Mean nearest-neighbour distance of TiSe3 (P2_1/m) as a function of share of Se replaced by Te

At which share of Se replaced by Te does the mean nearest-neighbour distance of TiSe3 (P2_1/m) come to 2.59 Å, within 0.02 Å? Runs with rev-vdW-DF2 in VASP were made to find out. Runs were possible only at the following settings: 0, 33.3, 50, 83.3 and 100 %.

The first run, at 50 %, gave 2.65 Å. The result exceeded the target, but a single run gave no direction. A second run at 83.3 % gave 2.76 Å. A linear estimate from the last two runs put the target at about 32 %. The run was made at 33.3 %, the nearest available, and gave 2.60 Å. With this the target was reached within the tolerance. The search took three runs in total.